Target: a band gap of 1.868 eV (within 0.080 eV) among 14 films that contain gallium. Candidates are calculated one at a time with PBEsol using VASP.

Known mean nearest-neighbour distance of the candidates, from earlier calculations:

```json
[
  {"candidate": "GaIn2Sb3(010)", "crystal structure": "Imm2", "film": "6.8 Å", "mean nearest-neighbour distance (Å)": 2.74},
  {"candidate": "GaInN2(11-20)", "crystal structure": "R-3m", "film": "6.3 Å", "mean nearest-neighbour distance (Å)": 2.01},
  {"candidate": "AlGa2Sb3(010)", "crystal structure": "Imm2", "film": "19.5 Å", "mean nearest-neighbour distance (Å)": 2.64},
  {"candidate": "GaNi6Si(111)", "crystal structure": "–", "film": "8 Å, Si at the surface", "mean nearest-neighbour distance (Å)": 2.43},
  {"candidate": "AlGaO3(100)", "crystal structure": "C2/m", "film": "5.8 Å", "mean nearest-neighbour distance (Å)": 1.84},
  {"candidate": "GaIn2P3(010)", "crystal structure": "Imm2", "film": "18.2 Å", "mean nearest-neighbour distance (Å)": 2.42},
  {"candidate": "GaIn4AsP4(010)", "crystal structure": "Cm", "film": "6.2 Å", "mean nearest-neighbour distance (Å)": 2.47},
  {"candidate": "GaInPt(110)", "crystal structure": "half-Heusler", "film": "10.9 Å", "mean nearest-neighbour distance (Å)": 2.63},
  {"candidate": "Sc3Ga2N5(110)", "crystal structure": "I4/mmm", "film": "8.8 Å", "mean nearest-neighbour distance (Å)": 2.12},
  {"candidate": "Ga2InSb2As(100)", "crystal structure": "I-4m2", "film": "11.0 Å", "mean nearest-neighbour distance (Å)": 2.81},
  {"candidate": "GaNi2Bi(010)", "crystal structure": "Pmc2_1", "film": "12.0 Å", "mean nearest-neighbour distance (Å)": 2.43},
  {"candidate": "GaIn4As2P3(11-20)", "crystal structure": "R3m", "film": "8.3 Å", "mean nearest-neighbour distance (Å)": 2.50},
  {"candidate": "NbGaO4(010)", "crystal structure": "Cmmm", "film": "13.4 Å", "mean nearest-neighbour distance (Å)": 1.94},
  {"candidate": "Al2GaSb3(010)", "crystal structure": "Cm", "film": "13.0 Å", "mean nearest-neighbour distance (Å)": 2.65}
]
```

Among films that contain gallium, a larger mean nearest-neighbour distance has mostly gone with a smaller band gap in earlier results. The choice of the next candidate relies on this, within films that contain gallium only.

The first candidate is AlGa2Sb3(010), with a band gap of 0.457 eV. This is too low, so a crystal with a smaller mean nearest-neighbour distance is next: GaInN2(11-20), with 2.01 Å. It gives 0.000 eV. With GaInN2(11-20), the result moved the wrong way despite its mean nearest-neighbour distance. Other factors play a part, and the search goes on. The next candidate, AlGaO3(100), has a smaller mean nearest-neighbour distance of 1.84 Å and gives 3.098 eV. Drawing a straight line through the last two results gives a mean nearest-neighbour distance near 1.91 Å. NbGaO4(010), with 1.94 Å, is the closest left and gives 1.889 eV. With this result the crystal meets the target of 1.868 eV, after four runs in all.